The question is which of 16 crystals that contain nitrogen has a refractive index at 589 nm with excitons of 2.56, within 0.04. I calculated the refractive index at 589 nm with excitons one candidate at a time with G0W0+BSE in VASP. I took the crystal structures from an earlier relaxation with r2SCAN and did not relax them again.

For each candidate I already had the mean atomic mass, shown in this table.

```
candidate  structure  mean atomic mass (u)
Zr2CN4         P-3m1                 35.78
Hf2CN4         P-3m1                 60.72
CuBC4N4        P-43m                 17.84
Sc2AlInN4       C2/m                 35.97
Sc2GaInN4       C2/m                 41.31
GaAl3N4       P6_3mc                 25.84
LiN3            C2/m                 12.24
AlN         wurtzite                 20.49
BaCN2           R-3m                 44.34
HfZnGa2N4      I-42m                 54.92
GaAl3N4         P3m1                 25.84
ZnCN2           R-3m                 26.35
AlB2N3          Imm2                 15.10
AlGa2N3         Imm2                 34.74
ZnGa2SiN4      I-42m                 36.12
GaAlN2        Pmc2_1                 31.18
```

Earlier results for crystals that contain nitrogen suggest that the refractive index at 589 nm with excitons is mostly higher when the mean atomic mass is higher. That guided my choice. First I calculated LiN3 and got 1.73. That is too low. The next candidate has a higher mean atomic mass. It is BaCN2, at 44.34 u, and it gives 1.83. The value is too low, so Hf2CN4 is tried next for its higher mean atomic mass of 60.72 u. It gives 2.54. This is the one, and the search ends here.